The effective electron mass of MoTe2 (P6_3/mmc) should come to 0.536 mₑ, within 0.007 mₑ. The question is which biaxial strain in the (0001) plane achieves this. Runs with optB88-vdW in SIESTA are used to find out. Only -1.5, -0.75, 0 and +1.5 % can be used. Other settings are not available for runs.

First run: at +1.5 %, the value is 0.808 mₑ. Run one sat at the edge of the available settings. It came out too high. The remaining candidates all lie on one side. Next is -0.75 %. Its value is 0.535 mₑ.

The result meets the target of 0.536 mₑ within the tolerance. The search stops after two runs. Exactly 0.536 mₑ would lie at about -0.742 %. This follows from interpolation between the runs.